Target: a volume per atom of 11.83 Å³ for Sc4InN5 (I4/m), within 0.02 Å³. Calculations with r2SCAN in VASP search over biaxial strain in the (001) plane. The search is limited to runs at -1.5, -0.75, 0, +0.75 and +1.5 %.

Starting at 0 % gives 11.72 Å³.

So far the result is too low, and stretching a crystal usually gives it more volume. The search therefore moves to +0.75 %: 11.83 Å³. That is close enough to 11.83 Å³, within tolerance, so no further run is made.